Among 10 crystals of space group Pm, which one has an effective electron mass of 0.57 mₑ, within 0.03 mₑ? We calculate the effective electron mass one candidate at a time with r2SCAN in VASP.

The earlier calculations give us the minimum direct gap of every candidate, as the table shows:

| candidate | minimum direct gap (eV) |
|---|---|
| K4ZnHgCl8 | 3.537 |
| LaLuAl2O6 | 2.824 |
| HfSiGe2O8 | 2.531 |
| LiAuH2S2 | 1.067 |
| In3BN4 | 0.457 |
| Mg3Zn2Cd3S8 | 2.427 |
| ZrHfSi2O8 | 4.855 |
| TiSn2Pb3O9 | 2.634 |
| Si5Ge6Sn | 0.544 |
| Si3Sn3N8 | 1.961 |

Earlier results for crystals of space group Pm show that a larger minimum direct gap mostly goes with a larger effective electron mass, and we use that to pick the next candidate. First up is HfSiGe2O8, which gives 0.46 mₑ. Since that is too low, LaLuAl2O6, with a larger minimum direct gap of 2.824 eV, is next. Result: 0.57 mₑ. That settles it: this crystal is the one we were looking for.